At which strain along [100] under uniaxial stress does the mean nearest-neighbour distance of Mn2FeNi (P4mm) reach 2.428 Å, within 0.001 Å? This question is answered by calculations with SevenNet-l3i5 in SevenNet 0.13.0. Only the settings 0, +1.5, +3 and +4.5 % can be used in the calculations.

A first calculation is made at 0 %. The result is 2.449 Å. An initial value above the target, obtained at the limit of the range, left settings on only one side to try. Next was +3 %: 2.433 Å.

From the last two runs, a linear estimate gives about +3.9 %. The next run is made at +4.5 %, the setting closest to it, with the result 2.428 Å. Since this is within the tolerance, the search is complete.